To find the pressure that brings the mean nearest-neighbour distance of ZnSnB4 (Pmmm) to 2.0271 Å within 0.0030 Å, runs with optB88-vdW in VASP 6.6.1 are made at several settings. Runs could be performed at 0, 4, 8 and 16 GPa and at no other settings.

At 4 GPa, the first run yields 2.0444 Å.

The value so far was too high. Since pressure usually brings the atoms closer together, the next run moved to 8 GPa, which gave 2.0276 Å. The result falls within the tolerance, which concluded the search.